**A target mean nearest-neighbour distance among crystals that contain strontium**

Which of 11 crystals that contain strontium has a mean nearest-neighbour distance of 2.592 Å, within 0.030 Å? We answer this one candidate at a time. Each calculation uses PBEsol in VASP.

The mean atomic mass is known for all candidates. The table gives it.

| candidate | structure | mean atomic mass (u) |
|---|---|---|
| Sr2AgAuO4 | C2/m | 68.01 |
| SrCaZrPtO6 | Pmmm | 51.00 |
| Sr2TiSnO6 | P4/mcc | 43.78 |
| SrZnSbF | P4/nmm | 73.44 |
| Sr3HfMn2O9 | P4/mmm | 46.35 |
| Ba3Sr2Ta2Nb2O15 | P3m1 | 57.29 |
| SrHf2CdO6 | Fm-3m | 65.30 |
| Sr2SnO4 | I4/mmm | 51.14 |
| SrHfZnCd3Sb4 | Pm | 115.58 |
| Ba3SrBi2O9 | P-3m1 | 70.77 |
| BaSrHgAs2 | P3m1 | 115.08 |

The choice rests on earlier results for crystals that contain strontium. There, a higher mean atomic mass mostly comes with a larger mean nearest-neighbour distance.

The search begins with SrCaZrPtO6. It gives 2.152 Å.

The value falls short of the target. We pick a higher mean atomic mass. SrZnSbF has 73.44 u and yields 2.608 Å.

This crystal meets the target of 2.592 Å. The search stops here.